Target: a volume per atom of 16.8 Å³ for W3MoS8 (P-6m2), with a tolerance of 0.1 Å³. The setting to vary is the biaxial strain in the (0001) plane, and the calculations use CHGNet 0.3.0+D3(BJ) in the chgnet package. We can only run the calculations at -4.5, -3, -1.5 and 0 %.

Run one is at -1.5 %. It gives 17.4 Å³. The current value is too high. From physics, stretching a crystal usually gives it more volume. That points us to -4.5 %, and the run gives 16.7 Å³. That result is close enough to the target of 16.8 Å³, and we stop after two runs.